# Searching over the strain along [110] under uniaxial stress for a wanted minimum direct gap of Ta2ZnO6 (P4_2/mnm)

At which strain along [110] under uniaxial stress does the minimum direct gap of Ta2ZnO6 (P4_2/mnm) reach 2.816 eV, within 0.007 eV? We answer this with calculations using PBE in GPAW. Only a fixed set of settings is available. These are -2.4, -1.6, -0.8 and 0 %.

At −2.4 %, the first run gives 2.763 eV. The first run was made at an extreme setting. Its result was too low. That leaves only the settings on one side. The next choice is −1.6 %, which gives 2.797 eV.

Draw a straight line through the last two results. It meets the target near −1.15 %. The closest setting we can use is −0.8 %, which gives 2.832 eV. Here the target of 2.816 eV lies between two neighbouring settings, −1.6 % and −0.8 %. Neither of their results is within the tolerance. Of the two, −0.8 % comes closest, at 2.832 eV. Interpolating linearly, the target would be met at about −1.17 %.